Task: determine the strain along [0001] under uniaxial stress for which the uniaxial stress of CsW3O9 (P6/mmm) equals -4.714 GPa to within 0.500 GPa, using SevenNet-l3i5 calculations in SevenNet 0.13.0. Restrict the search to -1, -0.5, +0.5 and +1 %, since these are the only settings at which runs can be carried out.

At -0.5 % the result is -2.410 GPa.

The current result is too high. Given that more stretching needs more tensile stress, -1 % is the sensible next choice, and it yields -4.940 GPa.

That is close enough to the target, so we stop here.

Exactly -4.714 GPa corresponds, by interpolation, to about -0.955 %.